**Searching crystals that contain silicon for a target mean nearest-neighbour distance**

This record asks which of 16 crystals that contain silicon has a mean nearest-neighbour distance of 2.3176 Å, to within 0.0400 Å. The mean nearest-neighbour distance is calculated for one candidate at a time with SevenNet-l3i5 in SevenNet.

The mean atomic mass of each candidate is already known and is listed below.

| candidate | structure | mean atomic mass (u) |
|---|---|---|
| Si2GeSn | P3m1 | 62 |
| Fe2Si3Ge | I4mm | 45 |
| ZrSiGe2O8 | P2/m | 33 |
| MgSiO3 | R-3 | 20 |
| Ta5AlSiC3 | R3m | 100 |
| La2NiSiO6 | P-1 | 46 |
| Si3Sn | Pmma | 51 |
| CoPtSi | half-Heusler | 94 |
| SiO2 | P4_2/mnm | 20 |
| Co3Ni2Si10 | Immm | 38 |
| TiSiPb2O6 | P4/mmm | 59 |
| Cd2SiO4 | I4/mmm | 45 |
| Ba3MgSi8 | Cmmm | 55 |
| PtSiPb | half-Heusler | 143 |
| Ti3VSi8 | C222 | 35 |
| ScVSi2O8 | I-4m2 | 23 |

Among crystals that contain silicon, a higher mean atomic mass has mostly gone with a larger mean nearest-neighbour distance in earlier results. The search used this as a guide. Fe2Si3Ge is calculated first and gives 2.3608 Å. As the result exceeds the target, the next candidate has a lower mean atomic mass. Co3Ni2Si10 (38 u) yields 2.3009 Å. That matches 2.3176 Å closely enough, so the search stops after two runs.